We ask at which strain along [001] under uniaxial stress the volume per atom of ZrTiSiGe (Pmmm) reaches 17.32 Å³, within 0.01 Å³. We answer this with PBE calculations in VASP. Calculations are available only at 0, +1, +2 and +3 %.

The initial setting is 0 %. It yields 17.22 Å³. The result to date is too low. The next step follows from the fact that stretching a crystal usually gives it more volume. Setting +2 % gives 17.41 Å³. We draw a straight line through the last two results. It reaches the target at about +1.1 %. At +1 %, the nearest option, we obtain 17.31 Å³. The result 17.31 Å³ at +1 % lies within the tolerance. The search ends after three runs.